# Finding the pressure at which Cs2AgBiBr6 (Fm-3m) reaches a set volume per atom

The volume per atom of Cs2AgBiBr6 (Fm-3m) should reach 32.074 Å³ within 0.200 Å³. The pressure is varied to find the point. Method: LDA, program: GPAW. Calculations can be done for 0, 1.5, 3 and 4.5 GPa and for no other settings.

At 0 GPa, the first calculation gives 33.288 Å³. The value so far is too high. It is known that pressure lowers the volume per atom. So the next setting is 3 GPa. It gives 30.903 Å³. Drawing a straight line through the two latest runs points to about 1.5 GPa. So the next run is at 1.5 GPa, which gives 31.966 Å³. This is close enough. The search is complete after three runs.